Reaching a set lattice parameter a in V3Si (Pm-3n) by adjusting the share of V replaced by Cr

For V3Si (Pm-3n), the share of V replaced by Cr is varied until the lattice parameter a reaches 4.6640 Å within 0.0020 Å. Each run is an r2SCAN calculation in VASP. Results are available for 0, 4.17, 8.33 and 16.67 %, and nowhere in between.

First, at 4.17 %: 4.6729 Å. The value is above the target. With only one run, the direction is not yet known, so 0 % is tried next and gives 4.6823 Å. Following a straight line through the last two points, the target should be reached near 8.1 %. At 8.33 %, the closest available setting, the result is 4.6636 Å. This is within the tolerance, so the search ends here.